### Finding the biaxial strain in the (110) plane at which SrF2 (fluorite) reaches a target band gap

The question here is the biaxial strain in the (110) plane at which the band gap of SrF2 (fluorite) comes to 6.701 eV, within 0.005 eV. It is answered by calculations with PBE in Quantum ESPRESSO. Calculations can be done at -0.5, 0, +0.5 and +1 % and at no other setting.

Starting at 0 %, the result is 6.778 eV. With the value too high and the direction unknown after one run, the next run is at +0.5 %. It yields 6.739 eV. The last two runs, joined by a straight line, point to about +0.99 %. At +1 %, the nearest setting available, the result is 6.700 eV. This is within the tolerance, and the search ends.